### Reaching a target density in BaZnSeO (Pm) by varying the share of Zn replaced by Cd

The task is to find the share of Zn replaced by Cd that brings the density of BaZnSeO (Pm) to 5.724 g/cm³, within 0.020 g/cm³. Each run is a PBE calculation in the unnamed code. Runs are available only at 0, 25, 50, 75 and 100 %.

The first run, at 25 %, gives 5.453 g/cm³. The value lies below the target. One point does not fix the direction. So we try 0 % next, which gives 5.335 g/cm³. A straight line through the last two runs reaches the target at about 82 %. The nearest available setting is 75 %. It gives 5.602 g/cm³. Right direction, not yet far enough. The run at 100 % yields 5.725 g/cm³. The target was 5.724 g/cm³. This result lies within the tolerance, so we stop after four runs.